For ZrHfCu2Si4 (P4mm), the question is which biaxial strain in the (001) plane gives a strain normal to the plane of 1.09 % within 0.20 %. It is answered with PBE calculations, run in VASP. Calculations can be run only at the settings -2, -1, +1 and +2 %, so the answer has to be taken from among these values.

A first run is made at +1 %. It gives -0.93 %. It is known that a crystal that is stretched in a plane usually gets thinner across it. As the value obtained so far is too low, the search moves to -1 %, and the result there is 0.98 %. The target, 1.09 %, is reached within the tolerance, so the search ends.